This search runs through 11 crystals that contain selenium to find a minimum direct gap of 0.45 eV, allowing 0.08 eV. Calculations with PBEsol in Quantum ESPRESSO 7.5 are done for one crystal at a time. Values of the formation energy from earlier calculations are given below for all candidates.

```json
[
  {"candidate": "ZnSe", "structure": "zinc blende", "formation energy (eV/atom)": -0.66},
  {"candidate": "Li2AgPSe4", "structure": "I-42m", "formation energy (eV/atom)": -0.52},
  {"candidate": "Mg5PbSe3S3", "structure": "Cm", "formation energy (eV/atom)": -1.13},
  {"candidate": "Y2SeO2", "structure": "I4/mmm", "formation energy (eV/atom)": -3.16},
  {"candidate": "Zn3Sn2Te4Se", "structure": "Cm", "formation energy (eV/atom)": -0.22},
  {"candidate": "La4Cu2AgAuSe8", "structure": "P2", "formation energy (eV/atom)": -1.30},
  {"candidate": "Mg5HgTeSe5", "structure": "P3m1", "formation energy (eV/atom)": -0.96},
  {"candidate": "Ba2TeSeO6", "structure": "Pm", "formation energy (eV/atom)": -1.94},
  {"candidate": "Zn5TeSe4", "structure": "Imm2", "formation energy (eV/atom)": -0.60},
  {"candidate": "LaYSe3", "structure": "P3m1", "formation energy (eV/atom)": -1.85},
  {"candidate": "Hg6Pb2Te6SeS", "structure": "R3m", "formation energy (eV/atom)": -0.11}
]
```

For crystals that contain selenium, earlier results indicate that the minimum direct gap is mostly smaller where the formation energy is higher. This serves as a guide.

Y2SeO2 is calculated first and gives a minimum direct gap of 2.47 eV. To bring the value down, a candidate with a higher formation energy is taken: Mg5PbSe3S3, at −1.13 eV/atom. The result is 2.51 eV. The result for Mg5PbSe3S3 moved away from the target, against the rule of thumb. The formation energy is evidently not all that counts. The search continues. Since the value is too high, the search moves to a higher formation energy. Zn3Sn2Te4Se, with −0.22 eV/atom, gives 0.44 eV. The target was 0.45 eV. This crystal meets it within the tolerance, so the search stops here.